# A target mean nearest-neighbour distance among crystals that contain tungsten

Problem: which of 12 crystals that contain tungsten has a mean nearest-neighbour distance of 2.3429 Å, within 0.0300 Å? The mean nearest-neighbour distance is calculated with rVV10 in VASP 6.6.1, one candidate at a time.

For each candidate, the mean atomic mass is already available:

```
candidate         mean atomic mass (u)
Zr3WTe8 (P-6m2)                  123.2
WTe2 (Pnma)                      146.3
ZrWTe2Se2 (P3m1)                 114.7
WSnSeS3 (P3m1)                    79.6
W4Te7Se (P3m1)                   142.3
WS3 (ReO3 type)                   70.0
WO2 (P6_3/mmc)                    71.9
Ti3WSi4 (Pm)                      55.0
W3MoTe8 (P-6m2)                  139.0
WMoSe2S2 (P-6m2)                  83.6
WO3 (ReO3 type)                   58.0
WSe3 (ReO3 type)                 105.2
```

Among crystals that contain tungsten, a higher mean atomic mass has mostly gone with a larger mean nearest-neighbour distance in earlier results. The search uses this as a guide.

The first candidate is WMoSe2S2. Its mean nearest-neighbour distance comes out at 2.5082 Å. Too high, so a lower mean atomic mass is chosen: WS3, at 70.0 u. Result: 2.3555 Å. The tolerance is met, and the search ends with this crystal.